Search for a target minimum direct gap among crystals of space group Cm

We sought the crystal among 11 crystals of space group Cm whose minimum direct gap is 0.46 eV, within 0.07 eV. The minimum direct gap was calculated for one candidate at a time with r2SCAN in GPAW. Earlier calculations provide the formation energy for every candidate. These values are given in the following table.

```
candidate,formation energy (eV/atom)
Ge2Bi2S5,-0.299
Si7Ge5,0.423
Mg2ZnCdSeS3,-1.235
AlGaIn2As4,-0.461
AlGa3In2As6,-0.446
MgZnCd2S4,-1.059
Sn2Sb2Te3S2,-0.184
Ge4Sn4Te7Se,-0.148
Zn2CdHgTe4,-0.461
Ga4InSb5,-0.240
Pb7Te3Se3S,-0.577
```

Earlier results for crystals of space group Cm show that those with a higher formation energy mostly have a smaller minimum direct gap. This trend guides the choice of candidates.

For the first candidate, AlGa3In2As6, the minimum direct gap came out as 0.72 eV.

Since the value was above the target, we chose a crystal with a higher formation energy. The choice was Ge2Bi2S5, at −0.299 eV/atom, which gave 0.80 eV.

The result for Ge2Bi2S5 moved away from the target, against the rule of thumb. So the formation energy is not all that counts. Since the value was above the target, we chose a crystal with a higher formation energy. The choice was Ge4Sn4Te7Se, at −0.148 eV/atom, which gave 0.50 eV.

It is therefore the crystal that was looked for. The search required three runs.